Screening crystals of three elements by maximum zone-centre phonon frequency without LO shift

Which of 9 crystals of three elements has a maximum zone-centre phonon frequency without LO shift of 622 cm⁻¹, within 20 cm⁻¹? Candidates are calculated one at a time with SevenNet-0 using SevenNet 0.13.0.

Each candidate has a known volume per atom from previous calculations. The table shows these values.

| candidate | volume per atom (Å³) |
|---|---|
| Hf4WC5 (R-3m) | 12.1 |
| Ta3Nb2C5 (C2/m) | 11.3 |
| Zr2MoN3 (P-3m1) | 11.5 |
| Ni2PdPt (P2/m) | 13.5 |
| KMnS2 (C2/c) | 25.0 |
| Sn3TeSe2 (P-3m1) | 29.4 |
| Li6GaIn5 (P3m1) | 19.8 |
| Sc5AlN6 (C2/m) | 11.0 |
| TiTaMo (I4mm) | 16.7 |

Earlier results for crystals of three elements show a trend. Those with a larger volume per atom mostly have a lower maximum zone-centre phonon frequency without LO shift. This trend guides the choice of candidates.

The first candidate is Zr2MoN3. Its maximum zone-centre phonon frequency without LO shift comes out as 479 cm⁻¹.

The value is too low. The next crystal, Sc5AlN6, has a smaller volume per atom of 11.0 Å³. The result is 609 cm⁻¹.

Sc5AlN6 meets the target with 609 cm⁻¹.